Finding a target surface energy among films that contain germanium

This search looked among 9 films that contain germanium for one with a surface energy of 2.0 J/m², within 0.1 J/m². Candidates were calculated one after another using rigid-ion Morse in LAMMPS.

Values of the mean nearest-neighbour distance were available from earlier calculations for all candidates. They are collected in the table below.

<table>
<tr><th>candidate</th><th>crystal structure</th><th>film</th><th>mean nearest-neighbour distance (Å)</th></tr>
<tr><td>GeO2(001)</td><td>rutile</td><td>8.7 Å</td><td>1.782</td></tr>
<tr><td>TiGeO4(100)</td><td>Pmn2_1</td><td>8.7 Å</td><td>1.812</td></tr>
<tr><td>SrCoGe2O6(001)</td><td>C2/c</td><td>7.9 Å</td><td>1.812</td></tr>
<tr><td>SiGeO4(010)</td><td>Cmmm</td><td>9.2 Å</td><td>1.781</td></tr>
<tr><td>MgGeO3(001)</td><td>C2/m</td><td>11.9 Å</td><td>1.834</td></tr>
<tr><td>Mg2Ge3O8(100)</td><td>C2/m</td><td>14.6 Å</td><td>1.865</td></tr>
<tr><td>GeSnO4(100)</td><td>P-42_1m</td><td>6.9 Å</td><td>1.830</td></tr>
<tr><td>ZnGeO3(10-11)</td><td>R-3</td><td>4.1 Å</td><td>1.866</td></tr>
<tr><td>BaGeO3(001)</td><td>P2_12_12_1</td><td>12.8 Å</td><td>1.894</td></tr>
</table>

Earlier results for films that contain germanium showed that those with a larger mean nearest-neighbour distance mostly had a lower surface energy. This guided the choice of candidates.

First, Mg2Ge3O8(100) was calculated, giving 0.9 J/m². Since the value was too low, TiGeO4(100) was calculated next, as its mean nearest-neighbour distance of 1.812 Å was smaller. The result was 2.2 J/m². To bring the value down, a larger mean nearest-neighbour distance was needed. GeSnO4(100), with a mean nearest-neighbour distance of 1.830 Å, came next and gave 2.0 J/m². The value was within the tolerance, so this crystal was taken as the result of the search.